The task is to find, among 12 films with (11-20) faces, one with a net spin moment per atom of 0.61 μB ± 0.04 μB. Candidates are calculated one by one with PBE in GPAW. All calculations start from structures relaxed with PBEsol. Earlier calculations provide the density of states near the Fermi level of every candidate. The table shows them.

| candidate | crystal structure | film | DOS within 0.2 eV of the Fermi level (states/eV per atom) |
|---|---|---|---|
| Co3Pd2Pt(11-20) | – | 8 Å, Pt at the surface | 1.251 |
| CoRh(11-20) | R-3m | 3.9 Å | 1.704 |
| CoCu(11-20) | R-3m | 6.1 Å | 0.908 |
| CoCuPt(11-20) | P3m1 | 4.0 Å | 1.240 |
| CoPd(11-20) | – | 8 Å, Pd at the surface | 1.137 |
| Fe2TeSe(11-20) | P-6m2 | 5.8 Å | 0.958 |
| CoCu2(11-20) | CdI2 type | 3.7 Å | 0.822 |
| FeCo(11-20) | R-3m | 5.0 Å | 1.127 |
| FeCo3Pd2(11-20) | – | 8 Å, Fe at the surface | 1.063 |
| Co3CuPd2(11-20) | – | 8 Å, Cu at the surface | 1.026 |
| FeNi(11-20) | WC type | 7.4 Å | 1.041 |
| VC(11-20) | WC type | 9.8 Å | 0.695 |

Earlier results on films with (11-20) faces give a trend. Where the density of states near the Fermi level is higher, the net spin moment per atom is mostly larger. The choice of candidate follows it.

The first candidate is Fe2TeSe(11-20). Its net spin moment per atom comes out at 0.86 μB. That is too high. The next candidate has a lower density of states near the Fermi level. It is CoCu2(11-20), at 0.822 states/eV per atom, and it gives 0.62 μB. This crystal matches the target. The search ends after two runs.